The question considered is which of 12 crystals that contain germanium reaches a minimum direct gap of 0.884 eV, with a tolerance of 0.100 eV. The minimum direct gap is computed candidate by candidate, with PBEsol in GPAW. All calculations start from structures previously relaxed with r2SCAN. For every candidate, the mean atomic mass is available in advance, as shown here.

| candidate | structure | mean atomic mass (u) |
|---|---|---|
| HfGeO4 | P4/nbm | 53 |
| GeC5 | P3m1 | 22 |
| GeO2 | rutile | 35 |
| Mg2GeSn2O8 | C2/m | 37 |
| Hf3Ge3N8 | Pm | 62 |
| HfGe5N8 | R-3m | 47 |
| Si2GeSnO8 | Pm | 31 |
| Ge6Te3Se2S | C2/m | 84 |
| Ge5SnN8 | R-3m | 42 |
| SiGeSn2O8 | Pmmm | 39 |
| SiGeO4 | P2_1 | 27 |
| ZrSiGe2O6 | Amm2 | 36 |

Earlier results for crystals that contain germanium show that those with a higher mean atomic mass mostly have a smaller minimum direct gap. This guides the choice of the next candidate. The first candidate is Si2GeSnO8, with a minimum direct gap of 2.146 eV. The value is above the target. Next comes a crystal with a higher mean atomic mass: HfGe5N8, at 47 u. Its result is 0.867 eV. The search therefore ends with this crystal, having required two runs in total.